The target for MgZnAl4O8 (F-43m) is a volume per atom of 9.51 Å³, within 0.04 Å³. The setting to find is the pressure, and PBE calculations in VASP are used for it. The available settings are 0, 5, 10 and 20 GPa, and no others.

The search begins at 0 GPa, with a result of 9.74 Å³. The value so far is too high. Since pressure lowers the volume per atom, the next setting to try is 5 GPa. It gives 9.50 Å³. Good enough. The search is finished. By interpolation between the runs, the exact target of 9.51 Å³ would lie at about 4.79 GPa.